### Finding the biaxial strain in the (001) plane at which Hf2Pd (I4/mmm) reaches a given c-axis product of resistivity and mean free path

The task is to find the biaxial strain in the (001) plane for which the c-axis product of resistivity and mean free path of Hf2Pd (I4/mmm) equals 12.03 ×10⁻¹⁶ Ω m², allowing 0.05 ×10⁻¹⁶ Ω m². Runs are done with PBEsol in the unnamed plane-wave code. Only -1, -0.5, 0, +0.5 and +1 % can be run, and nothing else is available.

First run at 0 %: 12.35 ×10⁻¹⁶ Ω m². Too high so far, and one run does not show which way to move. Second run at +0.5 %: 12.59 ×10⁻¹⁶ Ω m².

From a linear estimate the target lies at about -0.67 %. The run at -0.5 %, as near as is available, gives 12.06 ×10⁻¹⁶ Ω m². This is close enough to 12.03 ×10⁻¹⁶ Ω m², so the search ends here, after three runs.